### Adjusting strain along [010] under uniaxial stress to reach a given volume per atom in BN (Fmm2)

This search finds the strain along [010] under uniaxial stress for which BN (Fmm2) reaches a volume per atom of 8.754 Å³, with a tolerance of 0.020 Å³. Runs use vdW-DF-cx in SIESTA. Runs are possible only at -2, -1, 0, +1 and +2 %.

The first run, at 0 %, gives 8.677 Å³. The current value is too low, and stretching a crystal usually gives it more volume. The search therefore moves to +1 %. The result there is 8.763 Å³. The search ends at +1 %: 8.763 Å³ meets 8.754 Å³, after two runs. Exactly 8.754 Å³ corresponds to roughly +0.90 %, by interpolation between the runs.